# Finding the biaxial strain in the (001) plane that gives ThAu (Cmcm) its wanted in-plane stress

The aim is to find the biaxial strain in the (001) plane at which ThAu (Cmcm) attains an in-plane stress of 1.50 GPa, to within 0.20 GPa. Calculations with SevenNet-l3i5 in SevenNet provide the answer. Only the settings -3, -1.5, +1.5 and +3 % enter the calculations, so the answer must come from among them.

At +3 %, the first calculation yields 2.12 GPa. The current result is too high, and more stretching needs more tensile stress. The next run therefore uses +1.5 % and yields 1.08 GPa. No available setting meets the target. The target of 1.50 GPa lies between the results for +1.5 % and +3 %, which are neighbours, and +1.5 % comes closest with 1.08 GPa. Linear interpolation between them places the target near +2.1 %.